We search 12 crystals of the Cu3Au type for one with a maximum zone-centre phonon frequency without LO shift of 149.51 cm⁻¹, within 6.00 cm⁻¹. One candidate at a time is calculated with MACE-MPA-0 in MACE.

From earlier calculations, the volume per atom of every candidate is already known:

```
candidate	volume per atom (Å³)
NbAg3	18.50
TiNi3	11.76
AuSn3	25.02
TaIr3	15.12
TiAl3	15.53
Ti3Hg	17.45
TaAg3	18.15
VAg3	17.67
GaCu3	12.67
LuIn3	24.30
PtMo3	15.66
AlIr3	14.45
```

To decide which candidate to try, we use what is known about crystals of the Cu3Au type. Earlier results show that those with a larger volume per atom mostly have a lower maximum zone-centre phonon frequency without LO shift. Candidate 1 is TaIr3, with a calculated maximum zone-centre phonon frequency without LO shift of 167.20 cm⁻¹. The value exceeds the target, so a crystal with a larger volume per atom comes next. For PtMo3, with 15.66 Å³, the result is 147.43 cm⁻¹. This crystal meets the target of 149.51 cm⁻¹ within the tolerance. The search ends here, after two runs.